This search goes through 12 crystals of space group P3m1, one at a time, until one shows a minimum optical phonon frequency of 42 cm⁻¹ within 3 cm⁻¹. Method: PET-OMat-S in UPET. Known bulk modulus of the candidates, taken from earlier calculations:

| candidate | bulk modulus (GPa) |
|---|---|
| Al2NiRh | 141.0 |
| CoCuAg | 129.2 |
| NiCuPt | 191.8 |
| GaIn2Sb2N | 45.8 |
| Ta3NbCo8 | 210.2 |
| CdSnPbS3 | 57.3 |
| HfWCN | 299.3 |
| Be3HgSeS3 | 71.5 |
| CuPd2Sn | 104.0 |
| TiTa4NbC6 | 298.4 |
| Si2Ge3Pb | 52.3 |
| YSc3In4N8 | 120.2 |

Earlier results for crystals of space group P3m1 show that those with a higher bulk modulus mostly have a higher minimum optical phonon frequency. This guides the choice. A first calculation for CuPd2Sn gives 65 cm⁻¹. The value lies above the target. A lower bulk modulus is called for, and Si2Ge3Pb, at 52.3 GPa, gives 36 cm⁻¹. A linear estimate from the last two results points to a bulk modulus near 63.0 GPa. The closest remaining candidate is CdSnPbS3, at 57.3 GPa, which gives 44 cm⁻¹. The calculation for CdSnPbS3 gives 44 cm⁻¹, which meets the target. Total: three runs.